GaAs (zinc blende): the biaxial strain in the (001) plane required for a prescribed mean nearest-neighbour distance

To determine at which biaxial strain in the (001) plane the mean nearest-neighbour distance of GaAs (zinc blende) comes to 2.4961 Å (within 0.0020 Å), we performed a series of PBE calculations with CP2K. Runs can be carried out only at -1.2, 0, +1.2 and +2.4 %, with no intermediate settings.

A first calculation at -1.2 % gives a value of 2.4853 Å. With the current value too low, the choice of the next setting follows from the fact that stretching a crystal usually moves its atoms apart. Accordingly, +1.2 % is calculated next and yields 2.5089 Å.

From a straight line through the last two points, the target should lie at roughly -0.1 %. The run at 0 %, the nearest setting available, yields 2.4970 Å. With this result inside the tolerance, the search stops, having taken three runs in total.

For completeness, every run discussed in this section is collected in the following table in chronological order.

```
strain (%),mean nearest-neighbour distance (Å)
-1.2,2.4853
1.2,2.5089
0,2.4970
```